The aim is to find, among 9 crystals of three elements, one with a Young's modulus of 209.66 GPa ± 10.00 GPa. Candidates are calculated one by one with PET-OMat-S in UPET 0.3.1. Earlier calculations provide the mean nearest-neighbour distance for all candidates. They are listed here.

| candidate | mean nearest-neighbour distance (Å) |
|---|---|
| TaVCo2 (P4/mmm) | 2.51 |
| NbVC2 (Imma) | 2.15 |
| Al3Cu12Sn (P-6m2) | 2.58 |
| Li3FeN2 (Ibam) | 2.02 |
| VWB4 (P-6m2) | 1.91 |
| CrFe3O6 (R3) | 1.99 |
| Mn2Pd5Pt (P4/mmm) | 2.77 |
| K3TeF (Pm-3m) | 2.89 |
| Co2Ni3O5 (R-3m) | 2.12 |

Earlier data on crystals of three elements show a trend. A larger mean nearest-neighbour distance mostly comes with a lower Young's modulus. First candidate: Al3Cu12Sn. Result: 122.80 GPa. To bring the value up, a crystal with a smaller mean nearest-neighbour distance is chosen. This is TaVCo2 (2.51 Å), which gives 179.58 GPa. The result falls short of the target. We move to Co2Ni3O5, with a smaller mean nearest-neighbour distance of 2.12 Å, and get 212.62 GPa. That is within the tolerance, so this crystal is the one sought. The search took three runs.